# The density across crystals of four elements and a match to the target

Here is how I searched 8 crystals of four elements for a density of 8.14 g/cm³, to within 0.20 g/cm³. Each candidate was calculated separately with PBE in VASP 6.6.1. The mean atomic mass is already known for every candidate, and I list it below.

```
candidate  structure  mean atomic mass (u)
NiCuAuSn      Pmn2_1                   109
LaYGa2O6       P-3m1                    46
KLiICl           R3m                    52
KAuC2N2          R-3                    48
AlGa5As5N         Pm                    64
LaAgSO          P3m1                    74
Sc4AlGaN6       C2/m                    30
TiSnPb2O6     P4/mmm                    68
```

Among crystals of four elements, a higher mean atomic mass has mostly gone with a higher density in earlier results. I let that steer which candidate to try.

The first crystal I calculated was KLiICl, which gave 2.87 g/cm³. Too low. Next I took NiCuAuSn, whose mean atomic mass is higher (109 u), and got 11.69 g/cm³. The result exceeded the target, and a candidate with a lower mean atomic mass was chosen, TiSnPb2O6 at 68 u. This gave 8.46 g/cm³. Joining the last two results with a straight line, I expected the target at a mean atomic mass of roughly 64 u. So I took AlGa5As5N (64 u) and got 4.99 g/cm³. I've now made four runs in total and found no crystal that fits. Given the rule I followed in choosing candidates, the results point to a mean atomic mass somewhere from 64 u to 68 u, yet no remaining candidate sits in that interval. TiSnPb2O6 came nearest, with 8.46 g/cm³.